## Searching films with (110) faces for a given density of states near the Fermi level

Among 13 films with (110) faces we look for a crystal whose density of states near the Fermi level is 1.01 states/eV per atom to within 0.05 states/eV per atom. Each candidate is calculated separately with PBE, using VASP. The table below gives the mean nearest-neighbour distance of every candidate, taken from earlier calculations.

```
candidate	crystal structure	film	mean nearest-neighbour distance (Å)
Ca2Li(110)	–	7 Å, Ca at the surface	2.977
TaNbW3(110)	I4mm	4.6 Å	2.620
Nb(110)	bcc	18.7 Å	2.824
LaC2(110)	I4/mmm	11.2 Å	1.745
Pd(110)	–	12 Å, Pd at the surface	2.736
Pt(110)	fcc	5.6 Å	2.691
ZnFeNiSn(110)	P4mm	4.3 Å	2.484
AlAgRhRu(110)	F-43m	6.6 Å	2.581
MnNi(110)	P4/mmm	8.2 Å	2.476
Ti2SiN(110)	–	7 Å, N at the surface	2.167
LiSc2Pt(110)	Heusler	9.3 Å	2.761
MnCoPd2(110)	Pmmm	6.7 Å	2.610
Ti2RuRe(110)	Heusler	4.4 Å	2.542
```

The choice is guided by a trend seen in earlier results for films with (110) faces: where the mean nearest-neighbour distance is larger, the density of states near the Fermi level is mostly higher. First, Ti2SiN(110) is calculated, with a density of states near the Fermi level of 0.91 states/eV per atom. The last value is too low. Choosing a larger mean nearest-neighbour distance leads to ZnFeNiSn(110), with a mean nearest-neighbour distance of 2.484 Å, which gives 0.80 states/eV per atom. The result for ZnFeNiSn(110) moved away from the target, contrary to the rule of thumb. The mean nearest-neighbour distance is therefore not all that determines the result. The search continues. A candidate with a larger mean nearest-neighbour distance should bring the value up. The next one is MnCoPd2(110), whose mean nearest-neighbour distance is 2.610 Å, and it gives 0.99 states/eV per atom. This crystal is the one sought, and the search ends.